The task was to find the pressure at which the density of HgRuP2 (R3m) reached 7.55 g/cm³, within 0.02 g/cm³. This was answered with calculations using rev-vdW-DF2 in CP2K. Only the settings 0, 1.5, 3 and 6 GPa were accessible to the calculations.

Starting at 0 GPa, the calculation returned 7.12 g/cm³. Because pressure raises the density, a value that was too low pointed towards 3 GPa. The run at 3 GPa gave 7.35 g/cm³.

A linear estimate from the last two runs put the target at about 5.6 GPa, so we ran at 6 GPa, the closest setting available. It gave 7.55 g/cm³. That result was close enough to 7.55 g/cm³, so the search stopped after three runs.